**Screening crystals of the CsCl type for a chosen lattice parameter a**

With AM05 in SIESTA, the lattice parameter a of 13 crystals of the CsCl type is calculated in turn to find one within 0.04 Å of 3.08 Å.

The mean atomic mass of each candidate is already known:

```
candidate  mean atomic mass (u)
LuAu                     185.97
CsI                      129.91
InCu                      89.18
NaAg                      65.43
LaMg                      81.61
SrHg                     144.11
AlCu                      45.26
CuSn                      91.13
SrCd                     100.02
TiZn                      56.62
TaMo                     138.45
ScCd                      78.68
FeNi                      57.27
```

In earlier results for crystals of the CsCl type, mean atomic mass and lattice parameter a mostly rise together, a higher mean atomic mass coming with a larger lattice parameter a. The next candidate is chosen accordingly.

The first candidate is SrHg, with a lattice parameter a of 3.87 Å.

The value is too high, so ScCd is tried next for its lower mean atomic mass of 78.68 u. It gives 3.48 Å.

This is more than the target, which points toward a lower mean atomic mass. AlCu, with 45.26 u, gives 2.96 Å.

By a straight line through the last two points, the target lies at a mean atomic mass near 52.97 u. The closest candidate left, TiZn at 56.62 u, yields 3.09 Å.

The search therefore ends here with the crystal sought.